## Finding the strain along [010] under uniaxial stress that gives V2MnCoO7 (C2) a chosen density

Calculations with PBEsol in Quantum ESPRESSO are used to find the strain along [010] under uniaxial stress at which the density of V2MnCoO7 (C2) comes to 4.198 g/cm³, within 0.005 g/cm³. For this question the available settings are -3, -1.5, 0, +1.5 and +3 %. No other values can be computed.

The result of the first run, at -3 %, is 4.272 g/cm³.

It is known that stretching a crystal usually lowers its density. As the value obtained so far is too high, the search moves to -1.5 %, and the result there is 4.246 g/cm³.

A straight line through the last two runs reaches the target at about +1.3 %. The nearest available setting is +1.5 %, which gives 4.195 g/cm³.

Since this falls within the tolerance, the search is complete after three runs.